Which of 10 crystals that contain gallium has a maximum zone-centre phonon frequency without LO shift of 553.4 cm⁻¹, within 7.0 cm⁻¹? The maximum zone-centre phonon frequency without LO shift is calculated with PET-OMat-S in UPET 0.3.1, one candidate at a time.

The table lists the known mean atomic mass of every candidate.

| candidate | structure | mean atomic mass (u) |
|---|---|---|
| Al5GaAs3P3 | Cm | 43.5 |
| Al2Ga4Sb3P3 | Pm | 65.9 |
| Ga3In4AsP6 | R3m | 66.4 |
| Sc4GaN5 | I4/m | 32.0 |
| GaCoCuAs | Pmn2_1 | 66.8 |
| Ga2TeS | P4/mmm | 74.8 |
| AlGa2Co2 | P-3m1 | 56.9 |
| Al2GaInP4 | P3m1 | 45.3 |
| Ti2GaFe3 | P6_3/mmc | 55.5 |
| GaInAsP | P3m1 | 72.6 |

Among crystals that contain gallium, a higher mean atomic mass mostly goes with lower values of maximum zone-centre phonon frequency without LO shift, according to earlier results. The search uses this.

The search starts with Ti2GaFe3: 371.8 cm⁻¹. Too low. Moving to a lower mean atomic mass, the next candidate is Sc4GaN5 (32.0 u), which yields 552.8 cm⁻¹. That meets the target of 553.4 cm⁻¹, and the search stops after two runs.